Screening of crystals of three elements for a target effective hole mass

It is to be found which of 13 crystals of three elements reaches an effective hole mass of 1.7 mₑ to within 0.2 mₑ. For this, mBJ calculations in VASP are run on one candidate at a time. The structures used here had been relaxed beforehand with PBEsol.

Below, the candidates are listed together with their minimum direct gap, known from earlier calculations.

<table>
<tr><th>candidate</th><th>minimum direct gap (eV)</th></tr>
<tr><td>ZnHgS2 (P3m1)</td><td>1.69</td></tr>
<tr><td>ZrSiO4 (Cmmm)</td><td>2.67</td></tr>
<tr><td>MgHg4S5 (I-4m2)</td><td>1.15</td></tr>
<tr><td>Na3Ca2Cl7 (I4/mmm)</td><td>6.52</td></tr>
<tr><td>MgZn2S3 (P3m1)</td><td>3.90</td></tr>
<tr><td>MgIn2S4 (spinel)</td><td>3.01</td></tr>
<tr><td>BPO4 (I-4)</td><td>10.32</td></tr>
<tr><td>AlInS3 (R-3c)</td><td>2.36</td></tr>
<tr><td>MgGeO3 (Pnma)</td><td>4.67</td></tr>
<tr><td>HfTeO4 (Cmmm)</td><td>2.56</td></tr>
<tr><td>YClO (P4/nmm)</td><td>6.18</td></tr>
<tr><td>ZrSO (P2_13)</td><td>3.77</td></tr>
<tr><td>BaMg2Sb2 (P-3m1)</td><td>2.05</td></tr>
</table>

The selection is guided by a trend seen in earlier results for crystals of three elements: where the minimum direct gap is larger, the effective hole mass is mostly larger as well. A first calculation was made for BaMg2Sb2, giving 0.3 mₑ. The value is too low. The search moves to a larger minimum direct gap. For ZrSO, with 3.77 eV, the result is 0.7 mₑ. To bring the result up, a candidate with a larger minimum direct gap is needed. The next calculation is for MgGeO3, with a minimum direct gap of 4.67 eV, and gives 1.6 mₑ. With this result, the crystal sought is identified, and the search is stopped.